# Volume per atom of TiO2 (Pnma) as a function of pressure: locating a target value

The aim is to find the pressure at which the volume per atom of TiO2 (Pnma) reaches 10.320 Å³, to within 0.100 Å³. This is answered with r2SCAN calculations in the unnamed plane-wave code. Calculations can be run only at the following settings: 0, 5, 10 and 20 GPa.

Run one is made at 0 GPa and gives 11.333 Å³.

The value so far is too high. Since pressure lowers the volume per atom, the next setting lies on the side this indicates, and 10 GPa gives 10.282 Å³.

The target is reached to within tolerance, and the search ends.